# Identifying a crystal with a target bulk modulus among crystals that contain manganese

We sought, among 14 crystals that contain manganese, a crystal with a bulk modulus of 143.76 GPa to within 5.00 GPa. Candidates were calculated one after another with PET-OMat-S using UPET. The volume per atom of each candidate, known from earlier calculations, is listed in the following table.

| candidate | structure | volume per atom (Å³) |
|---|---|---|
| HfMnZn | Ama2 | 15.1 |
| Mn6CuPt5 | Pmmm | 14.8 |
| MnFe2Ni3 | P4/mmm | 11.3 |
| MnNi2Pt | R-3m | 12.9 |
| Mn6FeCu | Pm-3 | 11.2 |
| Eu2MnCrBi4 | Imm2 | 29.0 |
| MnAlCo2 | P4/mmm | 11.5 |
| MnCo3 | Pmm2 | 10.8 |
| TaMnO4 | C2/m | 13.3 |
| YMn2Sb2 | P-3m1 | 24.4 |
| MnNi6Pd | P4/mmm | 11.6 |
| Mn3Fe5 | Im-3m | 11.2 |
| MnPdS2 | Pmm2 | 19.3 |
| Mn2AlSb | P2_1 | 15.6 |

Earlier results for crystals that contain manganese show that those with a larger volume per atom mostly have a lower bulk modulus. This trend was used to guide the choice among the candidates. For Mn2AlSb, the first candidate, the calculation yields 109.29 GPa. With the value below the target, the search moved to MnAlCo2, a crystal with a smaller volume per atom (11.5 Å³), which gives 184.13 GPa. Linear estimation from the two most recent results points to a volume per atom of about 13.7 Å³. Among the remaining crystals, TaMnO4, with 13.3 Å³, is closest and gave 146.93 GPa. This crystal thus satisfies the target of 143.76 GPa within the tolerance and is the one sought.